Among 11 crystals of space group Pm-3m that contain carbon, a crystal is sought with a bulk modulus of 248 GPa, within a tolerance of 7 GPa. The bulk modulus of each candidate is calculated in turn with PET-OMAD-S, using UPET.

Earlier calculations provide the mean nearest-neighbour distance for every candidate, as given in the following table.

```
candidate,mean nearest-neighbour distance (Å)
Zr3HfCN3,2.2829
Nb4Si3C,2.4766
Sc3GaC,2.3995
ZrNb3C4,2.2502
Sc3AlC,2.4186
Sc3InC,2.4376
HfTi3CN3,2.1570
TaNb3C4,2.2243
Sc3TlC,2.4356
Ta3InC,2.3239
Ti3NbC4,2.1679
```

Earlier results for crystals of space group Pm-3m that contain carbon show that those with a larger mean nearest-neighbour distance mostly have a lower bulk modulus, and this guides the choice of candidates.

1. The first calculation, for Sc3GaC, gives a bulk modulus of 97 GPa.
2. Since the value falls short of the target, the next candidate should have a smaller mean nearest-neighbour distance. The choice falls on Ti3NbC4 (2.1679 Å), which gives 250 GPa.

This identifies the crystal sought, and the search concludes after two runs.